### Locating a desired value of elastic constant C44 among crystals of three elements

The question is which of 12 crystals of three elements has an elastic constant C44 of 45.31 GPa, within 5.00 GPa. The elastic constant C44 is calculated with r2SCAN in VASP, one candidate at a time.

Values of the volume per atom from earlier calculations are available for all candidates and are given in the table.

\begin{tabular}{lrr}
\hline
candidate & structure & volume per atom (Å³) \\
\hline
YPdBi & half-Heusler & 24.96 \\
Hg3PbTe4 & P-43m & 38.71 \\
TiSF2 & P4/mmm & 17.55 \\
BaMg2Bi2 & P-3m1 & 34.17 \\
Mg2GeO4 & I-42d & 12.16 \\
TlBiO3 & cubic perovskite & 15.45 \\
BaMgSi & P4/nmm & 28.24 \\
AlCuSe2 & R-3m & 21.94 \\
AlRu2Mo & Heusler & 14.08 \\
Mg4GeSn & P4/mmm & 23.64 \\
Zr3TiN4 & Pm-3m & 11.55 \\
CsCaF3 & cubic perovskite & 18.49 \\
\hline
\end{tabular}

Among crystals of three elements, a larger volume per atom has in earlier results mostly gone with a lower elastic constant C44, which served as a guide in choosing the next candidate.

1. Starting with BaMgSi, the calculation gives an elastic constant C44 of 20.96 GPa.
2. Since the value falls short of the target, the next candidate is Mg4GeSn, whose volume per atom is smaller at 23.64 Å³. Its result is 42.22 GPa.

This crystal is therefore the one that was sought, and the search ended there.